# Finding a crystal with a given ionisation energy among films that contain potassium

We want a crystal among 8 films that contain potassium whose ionisation energy is 4.373 eV to within 0.100 eV. Each candidate is calculated separately with HSE06@PBE in GPAW. The calculations start from structures that had already been relaxed with PBEsol.

Each candidate's band gap is already available from earlier calculations, as shown here.

| candidate | crystal structure | film | band gap (eV) |
|---|---|---|---|
| CsKBr2(11-20) | P-3m1 | 7.1 Å | 4.9 |
| KMgAs(11-20) | P6_3mc | 4.5 Å | 1.6 |
| KNaSe(110) | half-Heusler | 12.9 Å | 2.7 |
| RbKCl2(110) | – | 9 Å, Rb at the surface | 5.6 |
| CsKS(110) | half-Heusler | 13.7 Å | 2.6 |
| K2Na4S3(111) | – | 11 Å, K at the surface | 2.2 |
| KAgO2(010) | P2_1/c | 3.7 Å | 3.0 |
| K3S2Cl3O7(010) | – | 8 Å, S at the surface | 4.7 |

Among films that contain potassium, a larger band gap has mostly gone with a higher ionisation energy in earlier results, and the search uses this.

KMgAs(11-20) is calculated first and gives 3.423 eV. The last result is below the target, so CsKS(110) follows, whose band gap of 2.6 eV is larger. It yields 3.942 eV. A linear estimate from the last two results places the target near a band gap of 3.4 eV. The closest candidate left is KAgO2(010), at 3.0 eV, which yields 5.266 eV. The last two results, joined by a straight line, point to a band gap of roughly 2.7 eV. Among those left, KNaSe(110) is closest at 2.7 eV, and its result is 4.623 eV. The search is complete without a hit. Its guiding rule, applied to the results, places the band gap of the wanted crystal between 2.6 eV and 2.7 eV. All untried candidates fall outside this window. The closest value, 4.623 eV, was found for KNaSe(110).